The aim is to find, among 13 crystals that contain copper, a crystal whose density is 4.080 g/cm³ to within 0.200 g/cm³. Each candidate is calculated in turn with PBE using VASP 6.6.1.

Each candidate comes with a known mean atomic mass, listed here.

| candidate | structure | mean atomic mass (u) |
|---|---|---|
| LiCuO | I4/mmm | 28.83 |
| SrCuSb | P6_3/mmc | 90.98 |
| Al2Cu | Immm | 39.17 |
| Cu5Pt | Pmmm | 85.47 |
| InCoCu | P6_3/mmc | 79.10 |
| ScGaCu2O4 | P-3m1 | 38.22 |
| AlGaCu2S4 | P-3m1 | 44.00 |
| NaLi2ZrCuSe4 | P-42m | 56.39 |
| Co2Ni3Cu | Cm | 59.58 |
| Ni3Cu2AgSn2 | Pmm2 | 81.06 |
| BaInCuH6 | F-43m | 35.75 |
| ZnCuIN | R3m | 67.46 |
| Al4NiCuPt2 | Amm2 | 77.54 |

Among crystals that contain copper, earlier results indicate that a higher mean atomic mass usually goes with a higher density. That trend is used to guide the search.

For the first candidate, SrCuSb, the calculated density is 5.677 g/cm³.

That is too high, so the next candidate should have a mean atomic mass that is lower: Al4NiCuPt2, with 77.54 u. It gives 9.357 g/cm³.

This is a step away from the target for Al4NiCuPt2, which the rule of thumb did not predict, so the mean atomic mass is not the whole story. The search continues with the remaining candidates. Being too high, this calls for a candidate with a mean atomic mass that is lower. BaInCuH6, at 35.75 u, gives 4.494 g/cm³.

A linear estimate from the last two results points to a mean atomic mass of roughly 32.19 u. The nearest remaining crystal is LiCuO (28.83 u), and its result is 4.094 g/cm³.

That matches the target of 4.080 g/cm³, and the search ends after four runs.